At which strain along [0001] under uniaxial stress does the uniaxial stress of Si5Pb (P3m1) come to 1.554 GPa? We accept results within 0.300 GPa. The calculations use PBEsol in GPAW 26.7.0. The runs are limited to -2.4, -1.2, +1.2 and +2.4 %.

The first run is at -1.2 %. It gives -1.622 GPa. It is known that more stretching needs more tensile stress. The current value is too low, so the next setting was +2.4 %. This run gave 2.524 GPa. A linear estimate from the last two runs gives about +1.6 %. The closest setting we have is +1.2 %. The run there gives 1.422 GPa. This is within the tolerance of the target, so the search ends.